**Screening crystals that contain palladium by elastic constant C13**

Looking for an elastic constant C13 of 118.01 GPa within 2.00 GPa among 9 crystals that contain palladium, calculating one candidate at a time with PET-OMat-S in UPET 0.3.1.

Each candidate's volume per atom is known from previous calculations and listed below.

| candidate | structure | volume per atom (Å³) |
|---|---|---|
| LiAl2AuPd4 | R-3m | 14.737 |
| ZrPdTe4 | P-3m1 | 28.549 |
| Cr2CoPd | P4/mmm | 12.152 |
| Ni2Pd | I4/mmm | 12.393 |
| Fe3Co3Pd | R3 | 11.990 |
| InCoAgPd | P3m1 | 16.711 |
| Fe3CoNiPd | P4mm | 12.346 |
| Fe2CoPd5 | P4/mmm | 14.105 |
| MnAlNiPd | P4mm | 13.453 |

For crystals that contain palladium, past results show volume per atom and elastic constant C13 mostly moving in opposite directions: a larger volume per atom, a lower elastic constant C13. That steers the search.

1. We started with Cr2CoPd. Its elastic constant C13 comes out at 131.07 GPa.
2. Too high, so we chose Fe2CoPd5, with a larger volume per atom of 14.105 Å³. It gives 117.46 GPa.

That matches 118.01 GPa within the tolerance, so this is our crystal.